The question for this part of the work was at what biaxial strain in the (001) plane the volume per atom of NaAg4Br5 (C2/m) comes to 25.685 Å³, within 0.030 Å³. We answered it with PBE calculations in VASP. The set of settings we were able to run comprises 0, +0.8, +1.6 and +2.4 % and nothing else.

At 0 %, the first calculation returned 25.345 Å³. The value obtained so far was too low, and since stretching a crystal usually gives it more volume, the search moved to +1.6 %, which gave 25.688 Å³. The result matches the target of 25.685 Å³ within the tolerance, and with two runs made the search was finished.